**Crystals of space group P2 with a chosen minimum direct gap**

Here we look for a crystal among 11 crystals of space group P2 with a minimum direct gap of 5.352 eV, within 0.100 eV, calculating the minimum direct gap with r2SCAN in the unnamed plane-wave code candidate by candidate. For each candidate, the mean nearest-neighbour distance is known from earlier calculations:

```
candidate,mean nearest-neighbour distance (Å)
LuTa2InO8,1.96
SnSiO4,1.71
MgTiTa2O8,1.92
MgTa2SiO8,1.86
ZrSiO4,1.71
TaNbBi2O8,2.00
Pb6TeSe3S2,2.97
ZrSn3O8,2.04
Hf3SnS8,2.52
Zn6TeSe3S2,2.44
TaNbIn2O8,1.96
```

Among crystals of space group P2, a larger mean nearest-neighbour distance has mostly gone with a smaller minimum direct gap in earlier results. That is a useful guide for picking the next candidate.

A first calculation for TaNbIn2O8 yields a minimum direct gap of 4.082 eV. The value falls short, so the search turns to ZrSiO4, whose mean nearest-neighbour distance is smaller at 1.71 Å. Its result is 5.349 eV. This is the crystal that was being looked for, so the search ends here.